Among 13 crystals that contain niobium, we want one whose formation energy comes to −1.502 eV/atom, within 0.100 eV/atom. The calculations use PBEsol in Quantum ESPRESSO, one candidate at a time. Before we start, it helps to look at the mean nearest-neighbour distance of each candidate. These values come from earlier calculations:

```
candidate           mean nearest-neighbour distance (Å)
Ta5Nb (R-3m)                                       2.81
NbMoCN (Pm)                                        2.17
Zr3Nb3CN5 (Cm)                                     2.19
NbIn2SbO8 (P2)                                     1.97
Ta4Nb2C3N3 (P-62m)                                 2.23
NbO2 (I4_1/amd)                                    2.00
Sr2NbGaO6 (Fm-3m)                                  2.13
NbWSe4 (Cmmm)                                      2.50
NbGaPb2O6 (Amm2)                                   2.04
NbRuMo2 (Heusler)                                  2.71
NbAlPb2O6 (Pmm2)                                   2.04
Nb2VCN2 (P3m1)                                     2.16
Nb2Se5 (P2/m)                                      2.49
```

To choose well, we use what earlier results show for crystals that contain niobium, namely that a larger mean nearest-neighbour distance mostly comes with a higher formation energy. We start with NbO2. Its formation energy comes out as −2.620 eV/atom. Since the result is too low, the next candidate should have a larger mean nearest-neighbour distance. We take Zr3Nb3CN5 (2.19 Å) and get −1.448 eV/atom. This crystal meets the target of −1.502 eV/atom, so no more candidates need to be checked. In total the search took two runs.